**The surface energy across films with (001) faces that contain gallium: a search for a set value**

The task is to find which of 12 films with (001) faces that contain gallium has a surface energy of 1.481 J/m², within 0.050 J/m². The surface energy is calculated for one candidate at a time with PBEsol in VASP 6.6.1.

Earlier calculations give the following values of mean nearest-neighbour distance for the candidates.

```
candidate,crystal structure,film,mean nearest-neighbour distance (Å)
Sc2GaN3(001),I4/mmm,13.2 Å,2.12
LaGaO3(001),Pnma,8.3 Å,2.02
GaAu(001),Pnma,12.6 Å,2.59
GaIn3Bi4(001),I-42m,9.8 Å,2.96
LaGa2(001),Imma,4.2 Å,2.75
HfGa2(001),I4_1/amd,6.3 Å,2.78
ScGaN2(001),Fd-3m,4.4 Å,2.11
LiGaO2(001),P4_12_12,8.0 Å,1.83
GaInBi2(001),P-4m2,9.6 Å,2.98
V4GaS8(001),F-43m,9.5 Å,2.25
Sc3Ga2N5(001),C2/m,9.8 Å,2.02
Ga2AsP(001),C2/m,20.0 Å,2.37
```

For films with (001) faces that contain gallium, earlier results indicate that the surface energy is mostly lower where the mean nearest-neighbour distance is larger. This trend is used to select the next candidate. The first calculation, for LaGaO3(001), gives 1.179 J/m². This is below the target, so a crystal with a smaller mean nearest-neighbour distance is taken next: LiGaO2(001), with a mean nearest-neighbour distance of 1.83 Å. It gives 1.448 J/m². With this result the target of 1.481 J/m² is met within the tolerance, and the search among the crystals ends here.